This search covers 17 crystals that contain germanium. The goal is an effective electron mass of 0.253 mₑ within 0.010 mₑ, and candidates are calculated one after another using PBEsol in VASP. Earlier calculations give the following values of band gap for the candidates:

| candidate | structure | band gap (eV) |
|---|---|---|
| GePb3Te4 | R3m | 0.76 |
| Li2MgGeO4 | C2/m | 3.50 |
| Zr2GeSnO8 | Pmm2 | 0.96 |
| HfSi2GeO8 | Cmm2 | 2.63 |
| MgHfCdGeO6 | R3 | 2.99 |
| GeSnO4 | P312 | 2.44 |
| SiGe3Sn4O16 | Immm | 1.19 |
| ZrSi4GeN8 | F-43m | 2.87 |
| MgGeO3 | R32 | 2.98 |
| ZrSi3Ge2N8 | C2 | 1.84 |
| MgGe3O4 | P2_1/m | 1.14 |
| Be2GeSnAs4 | I-4 | 0.55 |
| Si2GeSnO8 | P2 | 2.84 |
| Na2GeO3 | Cmc2_1 | 3.04 |
| Cs4GePb3Br12 | Im-3m | 1.15 |
| Si13Ge | R3m | 0.42 |
| Ag2GeS3 | Cc | 0.32 |

For crystals that contain germanium, previous results indicate that the effective electron mass mostly rises with the band gap: a larger band gap tends to mean a larger effective electron mass. The choice of candidate follows this trend.

1. The first candidate is MgGeO3, and its effective electron mass comes out at 0.304 mₑ.
2. That is above the target, so the next candidate should have a smaller band gap: GeSnO4, whose band gap is 2.44 eV. It gives 0.453 mₑ.
3. The rule of thumb failed for GeSnO4, whose result moved away from the target. Band gap is only part of the picture, and the search goes on. Since the value is too high, the next choice is Be2GeSnAs4, whose band gap of 0.55 eV is smaller. It yields 0.293 mₑ.
4. Since the value is too high, the next choice is Ag2GeS3, whose band gap of 0.32 eV is smaller. It yields 0.088 mₑ.
5. The last two results, joined by a straight line, indicate a band gap of about 0.51 eV. The next candidate is therefore Si13Ge, whose band gap of 0.42 eV is closest, and the calculation gives 0.259 mₑ.

That meets the requirement, and this crystal is the one the search was after. The search took five runs.